### Finding a target Young's modulus among elemental crystals

The task: among 8 elemental crystals, find a crystal with a Young's modulus of 15.9 GPa, within 2.0 GPa. SevenNet with SevenNet-l3i5 calculates one candidate after another.

Earlier calculations provide the following values of the mean nearest-neighbour distance for the candidates.

| candidate | structure | mean nearest-neighbour distance (Å) |
|---|---|---|
| Ge | I4_1/amd | 2.691 |
| Sr | fcc | 4.263 |
| Ge | P6_3/mmc | 2.491 |
| Ge | diamond | 2.490 |
| Al | hcp | 2.826 |
| Sn | diamond | 2.881 |
| Y | hcp | 3.548 |
| Rh | fcc | 2.721 |

The choice follows a trend from earlier results for elemental crystals: those with a larger mean nearest-neighbour distance mostly have a lower Young's modulus.

Starting with Ge (P6_3/mmc), we find a Young's modulus of 67.6 GPa.

The result lies above the target. We therefore turn to Sn, whose mean nearest-neighbour distance of 2.881 Å is larger, and obtain 16.6 GPa.

This crystal is therefore the one the search looks for.